You want to know what shear strain between [110] and [001] brings the mean nearest-neighbour distance of Cd5Te3Se2 (I-4m2) to 2.6913 Å, give or take 0.0005 Å. I find out with bond-order in LAMMPS 22 Jul 2025. Keep in mind that the setup allows 0, +1.2, +2.4 and +3.6 % and nothing else.

Starting at 0 %, I get a value of 2.7016 Å. The first run was made at an extreme of the available settings, and the value obtained was too high. Only the settings on one side therefore remain, and +2.4 % is taken next. It gives 2.6946 Å. A straight line through the last two runs reaches the target at about +3.5 %. The nearest setting available is +3.6 %, and it gives 2.6912 Å. That is within the tolerance, and the search stops here.